Searching crystals that contain lithium for a wanted maximum zone-centre phonon frequency without LO shift

The target was a maximum zone-centre phonon frequency without LO shift of 696 cm⁻¹, within 20 cm⁻¹. The candidates were 11 crystals that contain lithium. I calculated one at a time, with MACE-MPA-0 in MACE. From earlier calculations, the candidates have the following bulk moduli.

| candidate | bulk modulus (GPa) |
|---|---|
| Li2NbAsO6 (R3) | 74 |
| Li2InCu (F-43m) | 43 |
| Li2AuP (P6_3/mmc) | 55 |
| Cs2LiInI6 (P4/mmm) | 11 |
| LiTbPb (half-Heusler) | 47 |
| Li2SnPb (P4/mmm) | 31 |
| KLiTi4O8 (F-43m) | 129 |
| NaLi6BiO6 (R-3m) | 87 |
| CaLi4HgSn2 (R-3m) | 28 |
| LiSbO2 (R-3m) | 80 |
| Li4ZnIn2Co (R3m) | 46 |

Earlier results for crystals that contain lithium show that those with a higher bulk modulus mostly have a higher maximum zone-centre phonon frequency without LO shift. I used that to pick the next candidate.

The first run was for Cs2LiInI6. It gave a maximum zone-centre phonon frequency without LO shift of 166 cm⁻¹.

That falls short. A crystal with a higher bulk modulus should help, so I ran KLiTi4O8, whose bulk modulus is 129 GPa. It gave 700 cm⁻¹.

That matches 696 cm⁻¹ within the tolerance. This is the one. It took two runs.